**Matching a desired effective electron mass within a set of crystals of space group R3m**

Which of 13 crystals of space group R3m reaches an effective electron mass of 0.406 mₑ, within 0.020 mₑ? To answer this, I computed the effective electron mass of one candidate at a time with PBEsol in the unnamed code.

The minimum direct gap of every candidate is known from earlier calculations and is given in the following table.

```
candidate    minimum direct gap (eV)
Zn2CdHgS4                        0.6
Al4GaAsP4                        1.8
Si3CO8                           5.1
Zn3AlInO6                        1.3
B5SbAs3P                         1.5
BaMgTi2O6                        2.6
Al2GaB2N5                        3.5
Mg3CdSiSnO8                      1.9
AlInAs2                          0.5
MgBe3SeS3                        2.3
MgZn4O5                          0.9
ZnCd3SeS3                        1.0
Zn5Cd2Te7                        0.8
```

Within crystals of space group R3m, earlier calculations show that the effective electron mass mostly rises together with the minimum direct gap, such that a larger minimum direct gap means a larger effective electron mass. The search followed this trend. The search opened with Si3CO8, which yielded 0.607 mₑ. Since the result is above the target, the next candidate was Al2GaB2N5, with a smaller minimum direct gap of 3.5 eV. This gave 0.404 mₑ. This agrees with 0.406 mₑ within the tolerance, so no further candidates needed to be examined.